Search log for NiSi (P2_13): which biaxial strain in the (001) plane gives a volume per atom of 11.31 Å³, with a tolerance of 0.01 Å³? Each point is a PBEsol calculation in VASP. Only -1.2, 0, +1.2 and +2.4 % are available as settings for the runs.

Starting point -1.2 % yields 11.09 Å³. Result too low at this point. It is known that stretching a crystal usually gives it more volume. Following that, +1.2 % was tried and gave 11.23 Å³. The target should fall at about +2.6 %, going by a straight line through the last two runs. +2.4 % is the nearest available choice and gives 11.31 Å³. That is within tolerance, so the search stops here.